**Volume per atom of Co3O4 (Fd-3m) and the biaxial strain in the (001) plane required for a given value**

The task is to find the biaxial strain in the (001) plane at which Co3O4 (Fd-3m) has a volume per atom of 9.744 Å³, to within 0.006 Å³. The answer is sought through CHGNet 0.3.0 calculations in the chgnet package. Runs can be performed only at 0, +1.5, +3 and +4.5 %.

At 0 %, the starting point, the result is 9.681 Å³. It is known that stretching a crystal usually gives it more volume. With the current value too low, the appropriate next setting is therefore +3 %, giving 9.775 Å³. A linear estimate from the last two results places the target near +2.0 %. The closest setting that can be used is +1.5 %, which yields 9.745 Å³. The result meets the target within the tolerance, and the search stops here, after three runs.